The task is to find the pressure at which RbHf2GaO6 (P4/mmm) has a lattice parameter a of 5.8689 Å, to within 0.0060 Å. The calculations use PBEsol in Quantum ESPRESSO. The calculations can be set up for the following settings and no others: 0, 2.5, 5, 7.5 and 10 GPa.

The first run, at 5 GPa, gives 5.8930 Å. It is known that pressure usually shortens the lattice parameters. The value so far is too high, so the next run uses 7.5 GPa, with a result of 5.8652 Å.

The value is close enough to the target, so the search ends after two runs. Interpolated between the runs, 5.8689 Å corresponds to about 7.17 GPa.